We next determine the strain along the line at right angles to a shortest lattice vector under uniaxial stress that gives GeBi2Te4 (single layer) a band gap of 0.891 eV, within 0.004 eV, through a series of PBE calculations in FLEUR MaX-R8.1. Runs are available at -1.6, 0, +0.8 and +1.6 % and at no other settings.

A first run at −1.6 % returns 0.974 eV. Because the first run was already at a limit of the range and came out too high, the remaining choices all fall on one side. +0.8 % was next in line and produced 0.934 eV. The result moved toward the target without reaching it, so the next run goes further, to +1.6 %. It yields 0.893 eV. The result falls within the tolerance, so this setting is the one we keep.